Goal: find the share of Sn replaced by Ge that brings the transverse speed of sound of Sn2SeS3 (R-3m) to 2.34 km/s within 0.01 km/s, using PET-OMAD-S calculations in UPET. My runs are limited to 0, 25, 50, 75 and 100 %.

My first setting was 50 %, which gives 2.50 km/s.

The result lies above the target. To see which way the value moves, I made a second run at 0 %. It comes out at 2.34 km/s. The result is within tolerance of the target, so no further runs are needed. Total: two runs.